Which of the crystals of three elements has the wanted density

Using WC in SIESTA, we calculate the density of 16 crystals of three elements one at a time until one reaches 2.46 g/cm³, within 0.20 g/cm³.

For each candidate, the mean atomic mass is known in advance, as the following table shows.

| candidate | structure | mean atomic mass (u) |
|---|---|---|
| NbMnSi | P-62m | 59 |
| MgGeN2 | I-42d | 31 |
| ZnSnF6 | R-3 | 37 |
| CuAg2Sn3 | R-3c | 106 |
| CaCoO2 | P4/mmm | 33 |
| InAlN2 | R-3m | 42 |
| LaVO4 | I4_1/amd | 42 |
| ZnCdO2 | P3m1 | 52 |
| Al2CoAg | P4/mmm | 55 |
| YCuO3 | cubic perovskite | 40 |
| Pb3Te2S | P-3m1 | 151 |
| SiGeC | P3m1 | 38 |
| MgHgTe2 | P-4m2 | 120 |
| CsCdF3 | cubic perovskite | 60 |
| BaPbCl6 | R-3m | 70 |
| SrLi4N2 | I4_1/amd | 20 |

For crystals of three elements, earlier results indicate that the mean atomic mass and the density mostly rise together, with a higher mean atomic mass going with a higher density. We let this guide the search.

The first candidate is YCuO3, whose density comes out at 6.34 g/cm³.

The value is too high. A lower mean atomic mass should help, so we take SrLi4N2, whose mean atomic mass is 20 u, and obtain 2.42 g/cm³.

This is the crystal we were looking for, so the search ends here after two runs.